In this exercise, the pressure is varied until the product of resistivity and mean free path of Ba2N (R-3m) equals 33.44 ×10⁻¹⁶ Ω m² within 0.40 ×10⁻¹⁶ Ω m². The values are calculated with r2SCAN using the unnamed code. Only the settings 0, 0.5, 1 and 2 GPa may be used for runs. Intermediate values are not accessible.

The calculation at 0 GPa, our starting point, gives 38.15 ×10⁻¹⁶ Ω m². The first run was made at the extreme setting, and the value obtained is too high. Only settings on one side remain, so 1 GPa is taken next. It gives 34.66 ×10⁻¹⁶ Ω m². Since the last step moved toward the target without reaching it, we continue to 2 GPa, where the result is 32.58 ×10⁻¹⁶ Ω m². The search ends without a suitable setting. The results for 1 GPa and 2 GPa, which are adjacent settings, lie on either side of 33.44 ×10⁻¹⁶ Ω m², yet neither is within the tolerance. Of the two, 2 GPa comes closest, giving 32.58 ×10⁻¹⁶ Ω m². Interpolating linearly between them, one would reach the target at about 1.59 GPa.